The target is a transverse speed of sound of 7.505 km/s, with a tolerance of 0.100 km/s. There are 12 crystals that contain hydrogen to choose from. We calculate them one at a time, with LDA in VASP. The next table shows one known value per candidate. It is the volume per atom, taken from earlier calculations.

```
candidate,structure,volume per atom (Å³)
K2HCl,P4/mmm,25.9
HfTiH4,P4/mmm,7.6
LaH2,fluorite,14.3
YH2,fluorite,11.1
NaLi3H4,Pm-3m,9.1
CaMgFeH6,F-43m,7.9
KH,rock salt,20.5
BaH2,fluorite,19.7
BaSr2Al3Si3H3,R3,18.6
LiH,rock salt,7.5
BaCaLi2H6,Fm-3m,10.4
MgH2,rutile,9.7
```

We can use earlier results for crystals that contain hydrogen. In these, a larger volume per atom usually comes with a lower transverse speed of sound. So the volume per atom helps us choose.

We start with K2HCl. The calculation gives 2.529 km/s.

The value lies below the target. The next candidate should have a smaller volume per atom. LiH has 7.5 Å³, and it gives 7.457 km/s.

This crystal fits. The search is over.